## Looking through crystals that contain cobalt for a suitable density

The task is to find which of 17 crystals that contain cobalt comes to a density of 8.448 g/cm³, allowing 0.300 g/cm³. The candidates are calculated with PBE in the unnamed code, one at a time.

For every candidate, the mean atomic mass is already available, as shown below.

```
candidate         structure  mean atomic mass (u)
MnFe2Co                P2/m                  56.4
MnAl2Co              P4/mmm                  42.0
Al2Co                I4/mmm                  37.6
TiCo2WO8               Amm2                  39.8
Ti3Co3Si2Ge             P-6                  49.9
In4Co3Ni3AgPd            Pm                  85.5
AlCoCu2                R-3m                  53.3
Co4NiSi10              C2/m                  38.4
Fe5Co2Pt3            P4/mmm                  98.2
CoB                    Cmcm                  34.9
CoNiCuRh                 Cm                  71.0
KIn9Co2              P6/mmm                  99.2
CoO               NiAs type                  37.5
Fe2Co3Pt3               R3m                 109.2
VCoSi          half-Heusler                  46.0
Co2Au3                 R-3m                 141.8
BaLaCo2O6            P4/mmm                  49.0
```

The choice of candidates was guided by a trend seen in earlier results for crystals that contain cobalt: those with a higher mean atomic mass mostly have a higher density.

1. The first calculation is for BaLaCo2O6 and gives 6.928 g/cm³.
2. The result lies below the target, so CoNiCuRh is tried next, as its mean atomic mass is higher (71.0 u). It gives 9.699 g/cm³.
3. A straight line through the two latest results points to a mean atomic mass near 61.1 u. The remaining candidate closest to this is MnFe2Co (56.4 u). The calculation yields 8.225 g/cm³.

With this value inside the tolerance, this crystal is the one that was looked for.